For 11 crystals that contain indium, the Young's modulus is computed one by one with PET-OMat-S using UPET, until a value of 24.01 GPa within 5.00 GPa is found.

Earlier calculations have given the mean nearest-neighbour distance for every candidate. These values are collected below.

```
candidate            mean nearest-neighbour distance (Å)
InCuAg4Sn2 (Pm)                                   2.8200
Al3In3PN5 (P3m1)                                  2.0627
In4AuSb5 (Cm)                                     2.7986
AlInAsP (Pm)                                      2.4682
AlGaIn3Sb5 (R3m)                                  2.7742
AlInB2Sb4 (Cm)                                    2.4282
Al3InCo2Ni2 (I4mm)                                2.5054
KIn2SbC (P4mm)                                    2.6210
Mn3In2Re3C2 (Pmmm)                                2.1891
InPd2BiSb2 (R3m)                                  2.8318
Sr3Ca5In2Bi2 (Fmm2)                               3.3119
```

Earlier results for crystals that contain indium show that a larger mean nearest-neighbour distance mostly goes with a lower Young's modulus. This is used to guide the choice of candidates.

A first calculation is made for AlInB2Sb4, giving 72.39 GPa. The value exceeds the target. Next, KIn2SbC is chosen for its larger mean nearest-neighbour distance (2.6210 Å), and 25.61 GPa is obtained. The search is ended here, since this crystal is the one sought. It was found after two runs.